Finding the thickness of a hydrogen-capped film with (11-20) faces that gives SiGe3 (R3m) a chosen band gap

Our task is to find the thickness of a hydrogen-capped film with (11-20) faces at which SiGe3 (R3m) has a band gap of 1.33 eV, within 0.03 eV. Calculations with PBE, run in VASP 6.6.1, will answer it. Only the settings 6, 8, 10 and 12 Å are open to calculation, and no values in between can be tried.

At 8 Å, the starting point, the result is 1.12 eV.

The value is too low, but from one run we cannot tell the direction. So we try 10 Å, which gives 0.87 eV.

The last step went the wrong way, so we turn to 6 Å, on the other side. This gives 1.35 eV.

This meets the tolerance, and no further runs are needed.

The table below lists all runs described above, in the order in which they were carried out.

```
thickness (Å)  band gap (eV)
8                       1.12
10                      0.87
6                       1.35
```